The task is to find, among 10 crystals of space group C2/m that contain cobalt, a crystal whose minimum optical phonon frequency is 179.07 cm⁻¹ within 4.00 cm⁻¹. Each candidate is calculated in turn with EAM, using LAMMPS. From earlier calculations, the candidates have the following mean nearest-neighbour distances:

```
candidate  mean nearest-neighbour distance (Å)
Co2Ni3Cu                                2.4921
Co2Cu4Ag                                2.5302
CoNi6Pt7                                2.5900
CoNi2Pd                                 2.5344
FeCo4                                   2.5082
Fe3Co2                                  2.4525
Ta3AlCo8                                2.5557
CoCu2Ag                                 2.5907
CoNiCu                                  2.4920
Co3Pt2                                  2.5488
```

Earlier results for crystals of space group C2/m that contain cobalt show that those with a larger mean nearest-neighbour distance mostly have a lower minimum optical phonon frequency. This guides the choice of the next candidate.

The calculation for Co3Pt2, the first candidate, gives 100.62 cm⁻¹. The value falls short of the target. A crystal with a smaller mean nearest-neighbour distance is next, Fe3Co2 with 2.4525 Å, and it gives 177.66 cm⁻¹. Fe3Co2 reaches the target, at 177.66 cm⁻¹, after two runs in total.